Finding a crystal with a given ionisation energy among films that contain strontium

Here it is shown how one of 12 films that contain strontium can be found with an ionisation energy within 0.200 eV of 7.195 eV. Each calculation is made with PBEsol in GPAW and covers a single candidate. Before the search is started, the known values of band gap for the candidates are listed, taken from earlier calculations.

| candidate | crystal structure | film | band gap (eV) |
|---|---|---|---|
| Sr2Ca2H7Cl(010) | – | 14 Å, Cl at the surface | 2.964 |
| Sr3P4(010) | Fdd2 | 4.3 Å | 1.373 |
| SrS(001) | rock salt | 12.0 Å | 2.385 |
| SrH2(001) | Pnma | 14.4 Å | 2.874 |
| SrF2(111) | fluorite | 10.0 Å | 6.463 |
| Sr2CuO3(010) | Immm | 7.8 Å | 0.642 |
| BaSrBiCl(110) | P4/mmm | 9.9 Å | 0.325 |
| SrCl2(111) | fluorite | 12.0 Å | 5.246 |
| Sr2Zn2AsPF2(100) | – | 8 Å, P at the surface | 1.160 |
| SrCd2SbP(11-20) | P3m1 | 9.0 Å | 0.508 |
| SrMgO2(001) | Pnma | 16.3 Å | 2.864 |
| SrCuO2(001) | Cmcm | 3.9 Å | 0.429 |

In earlier results for films that contain strontium, crystals with a larger band gap mostly showed a higher ionisation energy. Candidates are therefore picked with this trend in mind.

The calculation is first made for SrMgO2(001), giving 5.532 eV. A larger band gap should bring the value up, so SrCl2(111) is chosen, with 5.246 eV. Its result is 7.230 eV. This result lies within the tolerance, and the search among the crystals is stopped here after two runs.